For Ti2SnPbO6 (P4/mmm) we seek the pressure that brings its lattice parameter a to 3.9000 Å, allowing a tolerance of 0.0010 Å. The calculations are run with PBEsol in Quantum ESPRESSO. We are restricted to the settings 0, 1.5, 3 and 4.5 GPa, since runs are possible at these and at no others.

The first run, at 0 GPa, gives 3.9101 Å. It is known that pressure usually shortens the lattice parameters. With the present result too high, that points us towards 3 GPa, and the calculation there gives 3.8904 Å. The straight line through the last pair of points crosses the target at about 1.5 GPa, so the next run is at 1.5 GPa, the nearest setting. It yields 3.9002 Å. This lies within the tolerance, so we are finished after three runs.